Using UPET and PET-MAD-S 1.6, a series of runs was performed on SiC (P3m1) to locate the biaxial strain in the (0001) plane at which its density equals 3.146 g/cm³ within 0.010 g/cm³. Runs can be carried out at -2.4, -1.2, 0, +1.2 and +2.4 % and at no other settings.

At 0 %, the initial calculation yields 3.215 g/cm³. The result up to this point is too high. Given that stretching a crystal usually lowers its density, the setting +2.4 % is taken next, and it gives 3.081 g/cm³. A straight line through the last two runs reaches the target at about +1.2 %. The nearest available setting, +1.2 %, gives 3.147 g/cm³. The result is within the tolerance, so no further runs are needed. The search required three runs in total.